**Selecting crystals that contain indium by estimated Vickers hardness**

Among 13 crystals that contain indium, one with an estimated Vickers hardness of 4.9 GPa within 0.1 GPa is sought. PET-MAD-S 1.6 calculations in UPET treat one candidate at a time. Known bulk modulus of the candidates, from earlier calculations:

| candidate | bulk modulus (GPa) |
|---|---|
| Al2Ga2InAs5 (Imm2) | 63.53 |
| GaIn2P3 (I-4m2) | 68.76 |
| In5SbAsP3 (R3m) | 57.85 |
| Al3Ga2InPN5 (Cm) | 156.60 |
| Ga2InSbAsP (Pmm2) | 57.75 |
| In10Sb3As6P (P1) | 52.11 |
| Ga2In2SbP3 (Pm) | 61.33 |
| In3AsPN (P3m1) | 74.82 |
| In4Sb3As (P-43m) | 45.77 |
| Al2InAs3 (P3m1) | 63.57 |
| InAlSb2 (P-4m2) | 46.31 |
| AlGa2In3Sb6 (Cm) | 45.17 |
| GaIn3Sb2As2 (Fmm2) | 50.10 |

Within crystals that contain indium, earlier data link a higher bulk modulus with a higher estimated Vickers hardness in most cases. This guides the choice, and the rule is not applied beyond crystals that contain indium. The search begins with In4Sb3As, whose estimated Vickers hardness comes out at 3.1 GPa. This is too low, so a crystal with a higher bulk modulus is next: GaIn2P3, with 68.76 GPa. It gives 5.6 GPa. Drawing a straight line through the last two results gives a bulk modulus near 62.32 GPa. Ga2In2SbP3, with 61.33 GPa, is the closest left and gives 4.9 GPa. This matches the target of 4.9 GPa within the tolerance, so the crystal is the one looked for.